Volume per atom among crystals of space group R-3m

The aim is to identify, among 12 crystals of space group R-3m, a crystal whose volume per atom is 11.00 Å³ within 0.60 Å³. Calculations with PET-MAD-S 1.6+D3(BJ) in UPET are performed on one candidate at a time.

The candidates and their known values of the mean atomic mass are presented in the following table.

```
candidate   mean atomic mass (u)
CdCl2                         61
MgTe                          76
InAgO2                        64
NaInSe2                       74
Li2NbCo3O8                    29
KCoO2                         33
ScAl2InN4                     34
NaScO2                        25
V3Al3N8                       25
MgGeN2                        31
Sc2Al2InN5                    33
AlP                           29
```

Prior results for crystals of space group R-3m suggest that the volume per atom is mostly larger where the mean atomic mass is higher, and the search makes use of this relation. For CdCl2, the first candidate, the volume per atom is found to be 24.68 Å³. The value lies above the target. The next candidate is therefore NaScO2, with a lower mean atomic mass of 25 u, and its calculation yields 11.38 Å³. This crystal thus satisfies the condition of the search, which ends here.